The task was to determine the pressure that brings the minimum direct gap of Cs3LuBr3Cl3 (R3m) to 4.488 eV within 0.007 eV. I used PBEsol in GPAW for this. Only the settings 0, 0.5, 1 and 1.5 GPa can be run, and no values in between.

The first run, at 0 GPa, gave 4.352 eV. 1 GPa was tried next, because the first run, made at the end of the range of settings, gave a value that was too low and left candidates on one side only. It gave 4.441 eV. On a straight line through the two latest runs, the target falls at about 1.53 GPa. The run at 1.5 GPa, the closest available, gave 4.487 eV. As this is within the tolerance, no further runs were needed. The search took three runs in total.

I have collected all of these runs in the following table, in chronological order.

\begin{tabular}{lr}
\hline
pressure (GPa) & minimum direct gap (eV) \\
\hline
0 & 4.352 \\
1 & 4.441 \\
1.5 & 4.487 \\
\hline
\end{tabular}